# Adjusting strain along [0001] under uniaxial stress to reach a target volume per atom for MgCdSn2O6 (R3)

Using r2SCAN in VASP, I search for the strain along [0001] under uniaxial stress that gives MgCdSn2O6 (R3) a volume per atom of 12.160 Å³, with a tolerance of 0.020 Å³. In this workflow I am limited to the settings 0, +1.5, +3 and +4.5 %.

At 0 %, the first calculation yields 12.119 Å³. So far the result has been too low. Stretching a crystal usually gives it more volume, which is why I chose +1.5 % for the next run. The result was 12.228 Å³. No setting meets the target. Settings 0 % and +1.5 % are neighbours, and 12.160 Å³ falls between their results, yet both miss by more than the tolerance. I report 0 % as the closest, at 12.119 Å³, and note that linear interpolation puts the target near +0.6 %.